### Which biaxial strain in the (001) plane gives Si (diamond) the band gap we want?

The task is to find the biaxial strain in the (001) plane at which Si (diamond) has a band gap of 1.69 eV, within 0.01 eV. I use PBE0 in Quantum ESPRESSO for the calculations. The crystal structures come from an earlier relaxation with PBEsol. I can only run the calculations at -2.25, -1.5, -0.75 and 0 %, so the answer must be picked from these settings.

My first run, at 0 %, gives 1.78 eV.

My first run already used a setting at one end of the range, and its value came out too high. That leaves only settings on one side, so I try -0.75 % next. It gives 1.69 eV.

This is close enough. The answer is -0.75 %, with 1.69 eV.